# Finding the share of Y replaced by Al that gives YF3 (ReO3 type) the right mean nearest-neighbour distance

The question is which share of Y replaced by Al gives YF3 (ReO3 type) a mean nearest-neighbour distance of 1.9051 Å, within a tolerance of 0.0200 Å. Each step is a calculation with SevenNet-l3i5, carried out in SevenNet. Because runs can only be performed at 0, 25, 50, 75 and 100 %, the question comes down to choosing among these settings.

The search begins at 0 %, where the result is 2.2008 Å.

The search began at the edge of the range, where the result turned out too high. That narrowed the options to settings on one side only, and the following run, with 50 %, gives 1.9013 Å. With that, the target of 1.9051 Å is met within the tolerance, and two runs turned out to be enough.